The aim is to find the pressure at which the lattice parameter c of Li2Be2TeC (P4mm) reaches 6.1787 Å, within 0.0400 Å. This is determined by calculations with PBE in Quantum ESPRESSO. Calculations are available only at the following settings: 0, 5, 15 and 20 GPa.

A first calculation is carried out at 20 GPa. It gives 6.0659 Å.

The present value is too low. As pressure usually shortens the lattice parameters, the appropriate next setting is 15 GPa. The calculation at this setting gives 6.1801 Å.

The result matches the target within the tolerance, and the workflow stops after two runs.